### Lattice parameter c of TiO2 (P4_2/mnm) as a function of pressure

We sought the pressure at which the lattice parameter c of TiO2 (P4_2/mnm) reaches 2.9674 Å within 0.0010 Å, using PET-OMat-S calculations in UPET. Calculations are available only at the following settings: 0, 3, 6 and 12 GPa.

The first run, at 12 GPa, gives 2.9380 Å. It is known that pressure usually shortens the lattice parameters. As the value so far was too low, the search moved to 3 GPa, where the result was 2.9596 Å. From a linear estimate based on the last two runs, the target should be reached near -0.3 GPa. The run at 0 GPa, the nearest available setting, gives 2.9669 Å. This agrees with the target of 2.9674 Å within the tolerance, and the search ends after three runs.